Finding the pressure that gives Si2SnC (Pmm2) a chosen lattice parameter a

Which pressure gives Si2SnC (Pmm2) a lattice parameter a of 3.1641 Å? A deviation of up to 0.0050 Å is accepted. The lattice parameter a is calculated with PBEsol in VASP. The available settings are 0, 2.5, 5 and 10 GPa. No others can be computed.

A first calculation at 0 GPa gives 3.2150 Å. Current value: too high. Because pressure usually shortens the lattice parameters, we move to 2.5 GPa. Result: 3.1870 Å.

A straight line through the last two results points to 4.5 GPa. The nearest setting we can use is 5 GPa. It gives 3.1609 Å. That is within the tolerance, so no further run is needed. Total: three runs.